At which pressure does the lattice parameter c of Ge5TeSe4 (C2/m) reach 9.6729 Å, within 0.0050 Å? Calculations with LDA in SIESTA answer this. Calculations are available only at 0, 0.5, 1, 1.5 and 2 GPa.

A first run at 0 GPa yields 9.7689 Å. The value so far is too high. Since pressure usually shortens the lattice parameters, the next setting is 0.5 GPa, which gives 9.7439 Å. By a straight line through the last two points the target lies at about 1.92 GPa. The run at 2 GPa, nearest to it, gives 9.6708 Å. That is close enough to 9.6729 Å. The search needed three runs in all.

The complete set of runs, in chronological order, is given in the table.

| pressure (GPa) | c (Å) |
|---|---|
| 0 | 9.7689 |
| 0.5 | 9.7439 |
| 2 | 9.6708 |